This section locates the share of Se replaced by S at which the calculated density of Mg3ZnSe4 (Cm) equals 2.86 g/cm³, within 0.06 g/cm³. All runs use r2SCAN in VASP. No setting other than 0, 25, 50, 75 and 100 % can be sampled.

We start at 0 % and obtain 3.72 g/cm³. The first run used a setting at one end of the available range and gave a value above the target, so only settings on one side remain. The next run, at 50 %, gives 3.18 g/cm³. Linear estimation from the two latest runs gives about 80 %. The nearest available setting is 75 %, which returns 2.87 g/cm³. The search is complete after three runs, since this value matches the target within the tolerance.